At which biaxial strain in the (110) plane does Cu2HgGeS4 (I-42m) reach a density of 5.837 g/cm³, within 0.010 g/cm³? We settle this with PBEsol calculations done in the unnamed code. We can run the calculation at -3, -2, -1 and 0 %, but not at settings between these values.

The search begins at -2 %, with a result of 5.769 g/cm³.

Our current value was too low. Physics helps here: stretching a crystal usually lowers its density. That fixes the side of the next setting, -3 %, and the run there gave 5.835 g/cm³. This result is inside the tolerance, so the search is complete.